For SnPb5Se2S4 (P1), I want the biaxial strain in the (001) plane that puts the density at 7.137 g/cm³, within 0.010 g/cm³. The runs use PET-OMat-S in UPET 0.3.1. The available settings are -0.5, 0, +0.5 and +1 %, and I have no runs between them.

Starting at -0.5 %, I get 7.262 g/cm³. The value so far is too high. Since stretching a crystal usually lowers its density, I moved to +0.5 %, which gave 7.132 g/cm³. It meets the target of 7.137 g/cm³ within the tolerance, so I made no further runs.